# Finding the pressure that gives MgGaAgPt (F-43m) the wanted lattice parameter a

For MgGaAgPt (F-43m), we search for the pressure that gives a lattice parameter a of 6.319 Å within 0.007 Å, calculating each setting with optB88-vdW in CP2K 2026.2. Keep in mind that calculations are available only at 0, 2, 4 and 8 GPa, so the answer has to be one of these settings.

At 2 GPa, the first calculation yields 6.422 Å.

So far the result is too high. Recall that pressure usually shortens the lattice parameters. Following that, we try 4 GPa next and obtain 6.386 Å.

A linear estimate from the last two points puts the target near 7.7 GPa. We take the closest setting, 8 GPa, and obtain 6.323 Å.

That is within the tolerance, which ends the search after three runs.